The question is at which pressure the mean nearest-neighbour distance of NbBiO4 (Cmmm) reaches 2.005 Å, within 0.002 Å. Calculations with PBEsol+SOC in the unnamed plane-wave code provide the answer. Only the settings 0, 4, 8, 12 and 16 GPa can be examined, as the runs are restricted to these values.

At 8 GPa, the initial run yields 2.014 Å. Because pressure usually brings the atoms closer together, a result that is too high points to the side of the range where 12 GPa lies, and the run at that setting gave 2.005 Å. This lies within the tolerance, and the search ended there.